This section follows a search for the share of Ta replaced by Nb at which the lattice parameter c of Ta2O5 (Pbam) equals 3.592 Å within 0.001 Å, using MACE-MPA-0 in MACE 0.3.16. The calculations can only be run at the following settings: 0, 25, 50, 75 and 100 %.

We start at 100 % and obtain 3.601 Å.
Since the first run, made at the end of the range, gave a value that was too high, every setting that could lower it lies on the same side. We take 75 % next and find 3.595 Å.
The last step went the right way but not far enough, so the next run is at 50 %, further on. It gives 3.592 Å.
The result therefore meets the target of 3.592 Å within the tolerance, and we end the search.